**Finding the shear strain between [010] and [100] that gives Al2In4P3N3 (Cm) the wanted mean nearest-neighbour distance**

At what shear strain between [010] and [100] does the mean nearest-neighbour distance of Al2In4P3N3 (Cm) come to 2.1360 Å, to within 0.0005 Å? I looked for it with PET-OMat-S, run in UPET 0.3.1. The settings available to me are 0, +2.25, +4.5 and +6.75 %, and nothing in between.

The first run, at 0 %, gives 2.1458 Å. My first run sat at the very end of the available settings. Its value came out too high. So the search can only move in one direction. I ran +2.25 % next. The result is 2.1444 Å. The last step helped, but not enough. +6.75 %, further along, gives 2.1357 Å. That is within the tolerance, so the search stops here.